Finding the biaxial strain in the (0001) plane at which MoS2 (P6_3/mmc) reaches a target band gap

The question addressed here is which biaxial strain in the (0001) plane brings the band gap of MoS2 (P6_3/mmc) to 0.751 eV, to within 0.020 eV, and it is answered by a series of LDA calculations with FLEUR. The structures used here were not relaxed in the present calculations but had previously been relaxed with rev-vdW-DF2. Within the present set of calculations, the setting can take only the values -1.5, 0, +1.5 and +3 %, and values in between are not accessible.

A first calculation at +3 % gives a value of 0.474 eV. The extreme setting used in the first run produced a value that was too low, which leaves only one side of the range open. The run with +1.5 % follows and gives 0.743 eV. Since this falls inside the tolerance, the search ends, after two runs in total.